**Finding a crystal with a target formation energy among crystals that contain potassium**

The task: among 11 crystals that contain potassium, find one with a formation energy of -1.0246 eV/atom, within 0.0800 eV/atom. Each candidate takes a PBEsol calculation in the unnamed code, run one after another. Here is the volume per atom of each candidate, as found in earlier calculations.

| candidate | volume per atom (Å³) |
|---|---|
| KScNb2O6 (P4/mmm) | 12.5 |
| K2HfSb2S6 (P-3) | 26.3 |
| K2TaSbO6 (Fm-3m) | 12.6 |
| KCaLuH6 (P-6m2) | 11.4 |
| K4AuPd3Pb4 (C222) | 25.6 |
| KLaRuO4 (I4mm) | 13.2 |
| K2GeSnSb2 (P3m1) | 33.6 |
| KAlGe (P4/nmm) | 25.0 |
| KAg2Cl3 (Immm) | 23.0 |
| KY2CuS4 (Cmcm) | 21.9 |
| Cs3KTl4O4 (P1) | 26.7 |

For crystals that contain potassium, earlier results suggest that the formation energy is mostly higher when the volume per atom is larger. We let this guide the search.

The first candidate is KLaRuO4, with a formation energy of -2.0200 eV/atom.

That is too low, so the next crystal should have a larger volume per atom: KY2CuS4, with 21.9 Å³. It gives -1.7344 eV/atom.

Since the value is too low, the next candidate has a larger volume per atom: Cs3KTl4O4 with 26.7 Å³, giving -0.9767 eV/atom.

This is the crystal we were looking for.